Progress on adjusting strain along [001] under uniaxial stress to bring the uniaxial stress of Hf3NbO8 (Cmmm) to a target value

Using MACE-MPA-0 in MACE, we search for the strain along [001] under uniaxial stress that brings the uniaxial stress of Hf3NbO8 (Cmmm) to −2.3 GPa, accepting any result within 0.4 GPa. We can run the calculation at -2, -1, +1 and +2 %, but not at settings between these values.

At −2 %, the starting point, the result is −4.1 GPa. Our current value was too low. Physics helps here: more stretching needs more tensile stress. That fixes the side of the next setting, −1 %, and the run there gave −2.1 GPa. That meets the target of −2.3 GPa within the tolerance, which ends the search after two runs. Between the runs, an interpolation suggests that −2.3 GPa would be hit at about −1.10 %.